## Biaxial strain in the (001) plane and the density of La2YAl3O9 (P4/mmm)

Calculations with r2SCAN in VASP are used to locate the biaxial strain in the (001) plane at which the density of La2YAl3O9 (P4/mmm) equals 6.087 g/cm³ to within 0.009 g/cm³. Runs are available only at -0.75, 0, +0.75 and +1.5 %.

The first run, at 0 %, gives 6.208 g/cm³. Because stretching a crystal usually lowers its density, a value that is too high calls for a move toward +1.5 %. That run gives 6.088 g/cm³. This meets the target of 6.087 g/cm³ within the allowed deviation. No further runs are needed.